We want to find the pressure at which BaTiO3 (R3m) attains a Poisson's ratio of 0.2667, to within 0.0020. This is done with a series of calculations using PET-OMAD-S in UPET. A run is possible at each of 0, 4, 8 and 16 GPa, and these are the only settings we can use.

At 0 GPa, the initial run gives a value of 0.2971.
The first run already used a setting at one end of the available range, and its value came out too high. Only settings on one side of it are therefore left to try, so the search moves on to 4 GPa, which gives 0.2856.
If the last two results are joined by a straight line, the target falls at about 10.6 GPa. The closest setting on offer is 8 GPa, which gives 0.2679.
Since this is within the tolerance, no further runs are needed, and the search ends after three runs.